Here we want to know what pressure brings the minimum direct gap of GaN (wurtzite) to 2.184 eV, within a tolerance of 0.020 eV. Each step is a calculation with PBEsol using VASP 6.6.1. In this tutorial, the only settings we can run are 0, 3, 6, 9 and 12 GPa.

The first calculation, at 0 GPa, gives 1.901 eV. With the first run at the end of the range and its value too low, the settings on one side are all that is left. The run with 6 GPa gives 2.098 eV. Using a straight line through the two latest results, the estimate is about 8.6 GPa. The closest setting we can use is 9 GPa, and it yields 2.188 eV. Since this lies within the tolerance, no further runs are needed.